Search among crystals that contain magnesium for a wanted elastic constant C12

This search went through 11 crystals that contain magnesium to find one with an elastic constant C12 of 47 GPa, within 3 GPa, with the elastic constant C12 obtained for each candidate in turn from PBEsol calculations in SIESTA.

The mean nearest-neighbour distance of each candidate was already known from earlier calculations and is listed below.

```
candidate                  mean nearest-neighbour distance (Å)
MgCdSe2 (P3m1)                                            2.61
MgHgTeSe (R3m)                                            2.69
Mg3Ni (Cu3Au type)                                        2.91
Mg2CdAg (Heusler)                                         2.91
MgSnPbS3 (P3m1)                                           2.79
MgTaO3 (cubic perovskite)                                 2.15
CaMg2Sb2 (P-3m1)                                          2.93
MgZn2CdO4 (P3m1)                                          1.99
MgSnPbTe3 (P3m1)                                          3.09
MgSe (zinc blende)                                        2.59
MgSc (CsCl type)                                          3.08
```

Earlier results for crystals that contain magnesium showed that those with a larger mean nearest-neighbour distance mostly had a lower elastic constant C12, and this guided the choice of candidates. Mg2CdAg was taken first, and its elastic constant C12 came out at 61 GPa. Since the value was too high, the next candidate had a larger mean nearest-neighbour distance. This was MgSc, with a mean nearest-neighbour distance of 3.08 Å, and it gave 45 GPa. This was the crystal we had been looking for, and the search ended there.